The target is a maximum gap near the Fermi level of 1.157 eV for As2S3 (P2_1/c), with a tolerance of 0.020 eV. The setting varied is the share of S replaced by Br. Each run uses optPBE-vdW in VASP. Before these calculations, all structures had been relaxed with r2SCAN+D3(BJ). Runs were possible only at the settings 0, 2.78, 4.17 and 8.33 %.

At 0 %, the calculation yields 1.906 eV. Since the first setting lies at one end of the range, a result that is too high leaves only one side open. The search moves to 4.17 %. This run gives 1.169 eV. The tolerance is met, and the search stops after two runs.